# How the biaxial strain in the (100) plane can be chosen to give MoB (I4_1/amd) a set volume per atom

We now ask at which biaxial strain in the (100) plane the volume per atom of MoB (I4_1/amd) reaches 10.46 Å³, to within 0.02 Å³, and we answer this with calculations using r2SCAN in VASP. In answering this, we are restricted to the settings at which a run can be made, namely 0, +1, +2 and +3 %.

We begin at 0 %, where the calculation yields 10.32 Å³.

We know that stretching a crystal usually gives it more volume. With the current value too low, this points us toward +1 %, and the run there gives 10.46 Å³. The result therefore lies close enough to the target of 10.46 Å³, and we stop after two runs.